Which of 13 crystals of space group C2/m reaches a minimum direct gap of 2.995 eV, within 0.100 eV? To answer this, I computed the minimum direct gap of one candidate at a time with PBEsol in Quantum ESPRESSO 7.5. The formation energy of every candidate is known from earlier calculations and is given in the following table.

| candidate | formation energy (eV/atom) |
|---|---|
| NaCu7O4 | -0.507 |
| YAl2Cu3O6 | -2.147 |
| CaCdF4 | -3.066 |
| VGaO4 | -2.178 |
| CdPb3Te4 | -0.334 |
| Ca2LaTaO6 | -3.160 |
| ZnSn2O3 | -1.285 |
| Sc6AlInN8 | -1.665 |
| Y3ScGa2N6 | -1.227 |
| Zn2SbAsO7 | -1.303 |
| YInN2 | -0.858 |
| YSc6InN8 | -1.747 |
| Pb4TeSe3 | -0.491 |

For crystals of space group C2/m, previous results indicate that the minimum direct gap is mostly smaller when the formation energy is higher. This guided my selection.

My first calculation was for YAl2Cu3O6, giving 2.014 eV. The result lies below the target, which calls for a lower formation energy. I took CaCdF4, at -3.066 eV/atom, and its calculation gave 4.435 eV. This is too high, so I turned to a crystal with a higher formation energy: VGaO4, whose formation energy is -2.178 eV/atom. It gave 2.397 eV. The search did not yield a crystal with the target value of 2.995 eV. From the trend in my results and the rule I followed, the formation energy of such a crystal should lie between -3.066 eV/atom and -2.178 eV/atom, but no candidate that I have not yet computed falls there. The closest was VGaO4, with 2.397 eV.